**Finding the biaxial strain in the (001) plane that gives Cu2HgGeS4 (I-42m) its target volume per atom**

We want the biaxial strain in the (001) plane at which the volume per atom of Cu2HgGeS4 (I-42m) comes to 20.04 Å³, give or take 0.02 Å³. Calculations with r2SCAN in the unnamed code should tell us. Keep in mind that the calculations can only be done at 0, +0.75, +1.5 and +2.25 %.

Starting point: 0 %, which gives 19.89 Å³. So far the result is too low. We know that stretching a crystal usually gives it more volume, so that points to +1.5 % as the next setting. It gives 20.08 Å³. Between 0 % and +1.5 % is where the target must be, so +0.75 % is next. That run gives 19.99 Å³. Neither +0.75 % nor +1.5 % gets within the tolerance, although the target of 20.04 Å³ lies between their results. The closer of the two is +1.5 % (20.08 Å³). Drawing a straight line between them, the target would be reached at roughly +1.17 %.